This search uses r2SCAN in the unnamed code to find the biaxial strain in the plane normal to [111] at which GaN (zinc blende) reaches a shortest interatomic distance of 1.922 Å within 0.001 Å. Only a fixed set of settings is available for the runs, namely -2.08, -1.25, -0.83, -0.42 and 0 %.

The first run, at 0 %, gives 1.948 Å.

The result so far is too high. Since stretching a crystal usually moves its atoms apart, the next setting should lie on the side that corrects this, so we ran -0.83 %, which gave 1.937 Å.

A straight line through the last two runs reaches the target at about -1.96 %. The nearest available setting is -2.08 %, which gives 1.922 Å.

The value is within the tolerance, which completes the search after three runs.

The next table gathers the runs from this section in the sequence in which they were done.

```
strain (%),shortest distance (Å)
0,1.948
-0.83,1.937
-2.08,1.922
```